Finding the right pressure for a target lattice parameter b in Y2AlBN4 (Cm)

For Y2AlBN4 (Cm), I searched for the pressure that sets its lattice parameter b to 3.384 Å, within 0.007 Å, using MACE-MPA-0 in MACE 0.3.16. I could only run the calculations at 0, 2.5, 5, 7.5 and 10 GPa, so the answer has to come from those settings.

The first calculation, at 0 GPa, comes out at 3.458 Å.

So far the value was too high. It is well established that pressure usually shortens the lattice parameters, so the next setting to try was 5 GPa, and it gave 3.383 Å. That is close enough to the target of 3.384 Å, so the search ends after two runs.